## Which of the crystals of space group Pm has the wanted maximum zone-centre phonon frequency without LO shift

The task is to find, among 10 crystals of space group Pm, a crystal with a maximum zone-centre phonon frequency without LO shift of 764 cm⁻¹, to within 40 cm⁻¹. Each candidate is calculated separately with PET-MAD-S 1.6 in UPET 0.3.1.

Previous calculations provide the volume per atom of each candidate. The table lists them.

| candidate | volume per atom (Å³) |
|---|---|
| TaSbO5 | 13.709 |
| ZrHf2TiSi4 | 16.626 |
| Zr3TiN2 | 15.128 |
| Hg8Te3Se3S2 | 30.896 |
| Sn2CN4 | 12.748 |
| AlGa2AsN4 | 11.819 |
| Si2Ge9C5 | 16.443 |
| AlAuRu3B7 | 10.263 |
| ZrHfPdSi | 18.245 |
| Al4Ga4SbN7 | 12.967 |

The search is guided by earlier results for crystals of space group Pm: where the volume per atom is larger, the maximum zone-centre phonon frequency without LO shift is mostly lower.

First we calculate Zr3TiN2: the maximum zone-centre phonon frequency without LO shift is 532 cm⁻¹. This is too low, so the next candidate has a smaller volume per atom: AlGa2AsN4, with 11.819 Å³. It gives 877 cm⁻¹. Drawing a straight line through the last two results gives a volume per atom of about 12.903 Å³ for the target. Next, then, is Al4Ga4SbN7 (12.967 Å³), with 780 cm⁻¹. The result matches the target of 764 cm⁻¹, so this is the crystal sought. The search ends after three runs.